ZrTi3O8 (C2/m): finding the share of Ti replaced by Hf that gives the wanted lattice parameter c

Goal for ZrTi3O8 (C2/m): find the share of Ti replaced by Hf that gives a lattice parameter c of 4.8837 Å, to within 0.0080 Å. Runs are done in MACE 0.3.16 at the MACE-MPA-0 level. We can set up runs at 0, 33.3, 66.7 and 100 % and at no other setting.

Beginning with 33.3 %, the value comes out at 4.7888 Å.

Since the value is too low and the trend is unknown, a test run follows at 100 %: 4.8837 Å. This meets the target of 4.8837 Å. Search ends.